Which of 8 crystals that contain tellurium has a band gap of 0.692 eV, within 0.030 eV? The band gap is calculated with optB88-vdW in VASP, one candidate at a time. Crystal structures were taken from earlier PBEsol relaxations. Known values of mean atomic mass for all candidates:

\begin{tabular}{lrr}
\hline
candidate & structure & mean atomic mass (u) \\
\hline
SnPbTeO2 & I4mm & 97.1 \\
CdSn3Te3Se & Pmmm & 116.3 \\
GeSnTeSe & R3m & 99.5 \\
Ga2Te5 & I4/m & 111.1 \\
GeSnTe2 & R-3m & 111.6 \\
LaSbTe & P4/nmm & 129.4 \\
Hg3Te2S & P-3m1 & 148.2 \\
GaAg2BTe3Se & P1 & 94.8 \\
\hline
\end{tabular}

Within crystals that contain tellurium, earlier results link a higher mean atomic mass to a smaller band gap in most cases. Candidates are chosen with this in mind.

For GeSnTeSe, the first candidate, the band gap comes out at 0.255 eV. Too low. Next is GaAg2BTe3Se, whose mean atomic mass is lower at 94.8 u. Result: 0.686 eV. GaAg2BTe3Se meets the target with 0.686 eV, after two runs.